The goal is a volume per atom of 21.6 Å³ for HfS2 (CdI2 type), with a tolerance of 0.1 Å³, and the setting we vary is the share of S replaced by Se. Each run is a PBE+D3(BJ) calculation in GPAW 26.7.0. The set of possible runs is limited to 0, 25, 50, 75 and 100 %.

So first we try 50 %. That gives 22.9 Å³. That's too high, but one run doesn't tell us which way to go, so we try 100 % next. It gives 24.2 Å³.

Using a straight line through the two latest runs, we'd expect the target at about 0 %. We run the nearest setting, 0 %, and get 21.6 Å³. So the result falls within the tolerance, and the search is finished after three runs.